### Tuning the volume per atom of MoP (WC type) by biaxial strain in the (10-10) plane

The question here is the biaxial strain in the (10-10) plane at which the volume per atom of MoP (WC type) comes to 14.161 Å³, within 0.030 Å³. It is answered by calculations with vdW-DF-cx in SIESTA. Calculations can be done at -3, -2, -1 and 0 % and at no other setting.

A first calculation at −2 % yields 14.073 Å³. It is known that stretching a crystal usually gives it more volume. With the current value too low, the search continues at 0 %, which yields 14.404 Å³. The last two runs, joined by a straight line, point to about −1.5 %. At −1 %, the nearest setting available, the result is 14.234 Å³. The neighbouring settings −2 % and −1 % give results on either side of 14.161 Å³, but neither lies within the tolerance. The closer of the two is −1 %, with 14.234 Å³. A straight line between the two results reaches 14.161 Å³ at about −1.5 %.